Which of 10 crystals that contain vanadium has a formation energy of -0.507 eV/atom, within 0.020 eV/atom? Candidates are calculated one after another with rVV10 in the unnamed code.

Values of mean nearest-neighbour distance already calculated for the candidates are collected in the following table.

```
candidate   structure  mean nearest-neighbour distance (Å)
VPtTe4           P2/m                                 2.75
V3Se2S4         P-3m1                                 2.41
VCr2Te4Se2       C2/m                                 2.60
VMnP2S6            C2                                 2.16
V2Pd3S8         P-3m1                                 2.21
V3WTe4S4         P3m1                                 2.58
VMoS4            C2/m                                 2.39
V2Te2SeS           Cm                                 2.52
HfVS4            C2/m                                 2.45
V2Se           P4/nmm                                 2.58
```

For crystals that contain vanadium, earlier calculations indicate that the formation energy is mostly higher where the mean nearest-neighbour distance is larger. Candidates are selected with this in mind. A formation energy of -0.394 eV/atom is obtained for V2Se, the first candidate. This is too high, so a crystal with a smaller mean nearest-neighbour distance is taken next: V2Te2SeS, with 2.52 Å. It gives -0.515 eV/atom. The crystal sought is thus identified after two runs.